Picking out one of the crystals that contain magnesium by its elastic constant C44

The aim is to find, among 13 crystals that contain magnesium, a crystal whose elastic constant C44 is 85.04 GPa to within 3.00 GPa. Each candidate is calculated in turn with MACE-MPA-0 using MACE. The candidates and their mean nearest-neighbour distances, as obtained in earlier calculations, are as follows:

| candidate | structure | mean nearest-neighbour distance (Å) |
|---|---|---|
| MgSc4ZnO8 | F-43m | 2.070 |
| BaMg4 | I4/mmm | 3.188 |
| Mg3AlGaO6 | R3m | 1.962 |
| MgGa4CdO8 | F-43m | 2.027 |
| Mg6Zn2BN | P4/mmm | 2.327 |
| Mg7Mn | Fm-3m | 3.119 |
| CaMgNb2P4 | P4/mmm | 2.607 |
| Ba2Mg | I4/mcm | 3.803 |
| MgTeO | R3 | 2.106 |
| Mg3Cd3SeS5 | P3m1 | 2.522 |
| MgSiAs2 | P3m1 | 2.412 |
| MgSnP | P4/nmm | 2.573 |
| LiMg2Zn | Heusler | 2.860 |

In earlier results for crystals that contain magnesium, those with a larger mean nearest-neighbour distance have mostly had a lower elastic constant C44, and this guides the choice here. The first candidate is MgTeO, and its elastic constant C44 comes out at 15.76 GPa. The result is too low, so a crystal whose mean nearest-neighbour distance is smaller comes next. That is MgGa4CdO8 (2.027 Å), which gives 92.37 GPa. Being too high, this calls for a candidate with a mean nearest-neighbour distance that is larger. MgSc4ZnO8, at 2.070 Å, gives 86.24 GPa. That matches the target of 85.04 GPa, and the search ends after three runs.